Calculations with PBE in VASP are used to determine the biaxial strain in the (11-20) plane at which NaNO3 (R-3c) reaches a strain normal to the plane of 0.530 %, allowing a deviation of 0.100 %. Calculations are available only at -1.5, -0.75, +0.75 and +1.5 %, so the answer can be given only in terms of these settings.

The search begins at +0.75 %, where the calculation yields -0.474 %.
The value obtained so far is too low, and since a crystal that is stretched in a plane usually gets thinner across it, the next run was placed at -0.75 %, which gave 0.484 %.
The result is thus within the tolerance, which concludes the search after two runs.